In this example we had 13 crystals that contain palladium and wanted to find one with a maximum zone-centre phonon frequency without LO shift of 197.3 cm⁻¹, within 10.0 cm⁻¹. We calculated the maximum zone-centre phonon frequency without LO shift with PET-OMat-S in UPET 0.3.1, one candidate at a time. The mean atomic mass of each candidate was known beforehand and is listed below.

```
candidate      structure  mean atomic mass (u)
Lu3PdPt2Bi3         Imm2                 183.2
InPd2Sb           Pmn2_1                 112.4
LiY3Mg2Pd2          R-3m                  66.9
Cu2PdSn          Heusler                  88.1
Ni3PdSi2           P-3m1                  56.4
CaPd2        cubic Laves                  84.3
Pd2SiGe           Pmn2_1                  78.4
Fe2PdPt           P4/mmm                 103.3
PdPtSi2           P4/mmm                  89.4
Co2Pd5Pt          P4/mmm                 105.6
NaPdSi2             Cmcm                  46.4
Li4In2CoPd           R3m                  52.8
LiFePd2O4           C2/m                  42.5
```

Our choice was guided by earlier results for crystals that contain palladium. In those, a higher mean atomic mass had mostly come with a lower maximum zone-centre phonon frequency without LO shift.

1. We began with LiY3Mg2Pd2 and obtained a maximum zone-centre phonon frequency without LO shift of 368.1 cm⁻¹.
2. The result was above the target. We therefore picked InPd2Sb, with a higher mean atomic mass of 112.4 u, and got 175.7 cm⁻¹.
3. From a linear estimate through the last two points, the target lay near a mean atomic mass of 107.3 u. The nearest candidate left was Co2Pd5Pt, with 105.6 u. Its result was 212.2 cm⁻¹.

The results and the rule behind the search told us that the wanted crystal should have a mean atomic mass between 105.6 u and 112.4 u. Since no candidate we had not yet tried lay in that range, we stopped there. Of the crystals we computed, Co2Pd5Pt came closest, with a value of 212.2 cm⁻¹.